This search looked among 9 crystals of three elements for one with a band gap of 4.7 eV, within 0.2 eV. Candidates were calculated one after another using HSE06@PBE in GPAW. Before these calculations, all structures were relaxed with r2SCAN.

Known values of mean atomic mass for the candidates are listed below.

```
candidate	structure	mean atomic mass (u)
SiSn3C4	P-43m	54.03
NbAlO4	Pbcn	30.65
AlInP2	I-42d	50.94
HfSn5N8	I-4	63.15
ZnWO4	P2/c	52.20
HgPbSe2	I4/mcm	141.43
Ga8As5P3	Amm2	64.08
Al7BN8	P3m1	19.48
CaWO4	I4_1/a	47.99
```

Candidates were chosen using a trend seen in earlier results for crystals of three elements, where a higher mean atomic mass mostly came with a smaller band gap.

1. First, SiSn3C4 was calculated, giving 2.4 eV.
2. Being too low, this pointed to a crystal with a lower mean atomic mass. The choice was Al7BN8, with 19.48 u, and it gave 5.2 eV.
3. The straight line through the two latest results met the target at a mean atomic mass of about 25.65 u, and NbAlO4, at 30.65 u, was the nearest candidate left. It gave 4.8 eV.

With this, the crystal matching 4.7 eV had been found, after three runs.